Among 8 films with (001) faces, the task is to find a crystal whose electron affinity is 8.4 eV to within 0.1 eV. The electron affinity is calculated with rev-vdW-DF2, in CP2K 2026.2, candidate by candidate. All structures were relaxed with PBEsol before these calculations. The table sets out the band gap of every candidate, as known from earlier calculations.

```
candidate       crystal structure    film  band gap (eV)
LiAgF4(001)                P2_1/c  12.1 Å            0.6
TaInSe2S2(001)             P2_1/c   6.3 Å            0.8
ScAlN2(001)              I4_1/amd   8.4 Å            1.3
SiO2(001)                P4_12_12   7.0 Å            3.9
BaO(001)                rock salt  14.0 Å            1.9
Sc4InN5(001)                 I4/m   6.8 Å            1.2
GaInO3(001)                  C2/m  11.8 Å            0.6
TaNO(001)                    C2/m   6.4 Å            2.0
```

In films with (001) faces, as earlier results show, a smaller electron affinity mostly accompanies a larger band gap. The search uses this as a guide.

1. Starting with ScAlN2(001), the calculated electron affinity is 2.7 eV.
2. That is too low. The next candidate has a smaller band gap: LiAgF4(001) (0.6 eV), which gives 8.4 eV.

Target met: LiAgF4(001) gives 8.4 eV, after two runs in all.